**The lattice parameter a of Si (diamond) as a function of share of Si replaced by Ge**

This section reports on a search for the share of Si replaced by Ge at which Si (diamond) attains a lattice parameter a of 5.5524 Å, with a tolerance of 0.0100 Å. All runs use r2SCAN in the unnamed code. It should be noted that results can be obtained only at 0, 25, 50, 87.5 and 100 %.

The initial run was made at 100 % and produced 5.6752 Å. The first run used the setting at one end of the range, and its value came out too high. That leaves only the settings on one side, so 50 % is tried next. It gives 5.5454 Å. The result is within the tolerance, so no further runs are required.